Using CHGNet 0.3.0 in the chgnet package, we look for the pressure at which WSi2 (I4/mmm) has a change in volume per atom of −0.887 %, give or take 0.100 %. We can only run the calculation at 1.5, 3, 4.5 and 6 GPa.

The starting point is 6 GPa, with a result of −2.890 %.

A first run at the outermost setting gave a value that was too low. The only way to go from there is toward the other end, so we tried 4.5 GPa next and got −2.034 %.

The linear estimate from the last two runs is about 2.5 GPa. The nearest setting we can use is 3 GPa, and it gives −1.313 %.

A linear estimate based on the last two runs gives about 2.1 GPa. The closest available choice is 1.5 GPa, which yields −0.857 %.

With that, the result is within the tolerance and the search is done.